The aim was to identify the biaxial strain in the (0001) plane at which HfMoN2 (P-6m2) has a density of states near the Fermi level of 0.342 states/eV per atom, within 0.002 states/eV per atom. To this end, PBEsol calculations were carried out with Quantum ESPRESSO. No runs are possible at settings other than -4.5, -3, -1.5 and 0 %.

The first calculation, performed at 0 %, yielded 0.433 states/eV per atom. The first run sat at the edge of the available settings and exceeded the target. The search therefore moved inward to -1.5 %, where the result was 0.381 states/eV per atom. A straight line through the last two runs reaches the target at about -2.6 %. The nearest available setting, -3 %, gave 0.341 states/eV per atom. The target of 0.342 states/eV per atom is thus met within the tolerance, and the search was concluded after three runs.